Goal: find the pressure at which the lattice parameter a of NiCu4Ag2 (I4mm) reaches 2.7918 Å, within 0.0040 Å. Calculations with vdW-DF-cx in SIESTA 5.4.2 answer this. The settings open to us are limited to 0, 4, 8, 12 and 16 GPa.

At 12 GPa the result is 2.7423 Å. Pressure usually shortens the lattice parameters. With the current value too low, that points to 8 GPa, which gives 2.7589 Å. A linear estimate from the last two runs points to about 0.1 GPa. The closest available setting, 0 GPa, gives 2.8096 Å. By a straight line through the last two points, the target lies at about 2.8 GPa. The run at 4 GPa, the closest setting available, gives 2.7902 Å. 4 GPa meets the target with 2.7902 Å, after four runs.